### Matching a wanted effective hole mass within a set of crystals of two elements

We looked for a crystal with an effective hole mass of 1.20 mₑ, within 0.04 mₑ, among 8 crystals of two elements. Each candidate was calculated in turn with LDA in FLEUR. The crystal structures had been relaxed beforehand with HSE06.

Values of the band gap, known for each candidate from earlier work, are given in the table below.

| candidate | structure | band gap (eV) |
|---|---|---|
| ZnS | wurtzite | 1.869 |
| SrO | CsCl type | 2.663 |
| Nb2O5 | C2/m | 2.329 |
| BeTe | zinc blende | 1.880 |
| PbTe | rock salt | 0.699 |
| BeO | P4_2/mnm | 7.200 |
| SnS2 | Fd-3m | 1.084 |
| BeSe | NiAs type | 0.511 |

The selection was guided by earlier results for crystals of two elements, in which the effective hole mass was mostly larger where the band gap was larger.

For BeSe, the first candidate, the effective hole mass was 0.38 mₑ. Too low a value led to SrO, whose band gap of 2.663 eV was larger. The calculation gave 0.73 mₑ. This was too low, so a crystal with a larger band gap was taken next: BeO, whose band gap was 7.200 eV. It gave 1.20 mₑ. This result met the target of 1.20 mₑ within the tolerance, so the crystal sought had been identified after three runs.